At which share of O replaced by S does W2MoO9 (Cmmm) have a density of 3.802 g/cm³, within 0.030 g/cm³? We answer this question with PBE calculations in CP2K. We can only run the calculations at 0, 33.3, 66.7, 88.9 and 100 %.

We start at 66.7 % and obtain 4.218 g/cm³. This is too high, and one run does not show which way to move, so we make a second run at 33.3 %. It gives 4.892 g/cm³. Drawing a straight line through the last two results, we place the target at about 87 %. At 88.9 %, the nearest setting we can use, the result is 3.799 g/cm³. The search stops here, with three runs in total, because this value matches 3.802 g/cm³ closely enough.